The task is to find, among 11 crystals that contain mercury, one with a maximum zone-centre phonon frequency without LO shift of 244.40 cm⁻¹ within 6.00 cm⁻¹. Candidates are calculated one by one with PBE+D3 in CP2K 2026.2. From earlier calculations, the candidates have the following values of mean nearest-neighbour distance:

```
candidate,mean nearest-neighbour distance (Å)
Hg3SeS2 (C2),2.4436
HgSe (zinc blende),2.6796
ZnHg2Te3 (I-4m2),2.7588
Zn3HgTe4 (P3m1),2.6806
HgCdSe2 (P3m1),2.6669
Cd2Hg2TeS3 (P3m1),2.5939
HgPbSe2 (R3m),2.7262
HgTe (P6_3mc),2.8502
CdHgTeSe (R3m),2.7195
Hg3As2 (Pn-3m),2.8181
Hg2TeS (P3m1),2.6361
```

Among crystals that contain mercury, a larger mean nearest-neighbour distance has mostly gone with a lower maximum zone-centre phonon frequency without LO shift in earlier results, and the search uses this as a guide.

The search starts with HgTe, which gives 136.16 cm⁻¹. The value is too low. With a smaller mean nearest-neighbour distance of 2.6361 Å, Hg2TeS is next and gives 236.23 cm⁻¹. Drawing a straight line through the last two results gives a mean nearest-neighbour distance of about 2.6186 Å. Cd2Hg2TeS3, with 2.5939 Å, lies nearest and yields 280.59 cm⁻¹. After three runs, no crystal has been found. The results and the guiding rule place the mean nearest-neighbour distance of the wanted crystal between 2.5939 Å and 2.6361 Å. None of the remaining candidates has a mean nearest-neighbour distance in this interval. The nearest value, 236.23 cm⁻¹, belongs to Hg2TeS.